For As4Se3S3 (Cm), the question is which biaxial strain in the (100) plane gives a minimum direct gap of 0.783 eV, to within 0.008 eV. It is answered with PBE+D3(BJ) calculations in VASP 6.6.1. Runs can be performed only at -2.25, -1.5, -0.75 and 0 %.

A first run at 0 % yields 0.869 eV. An extreme setting was tried first and gave too high a value. The remaining options all lie on one side, so -1.5 % comes next: 0.783 eV. That meets the target of 0.783 eV within the tolerance, and the search stops after two runs.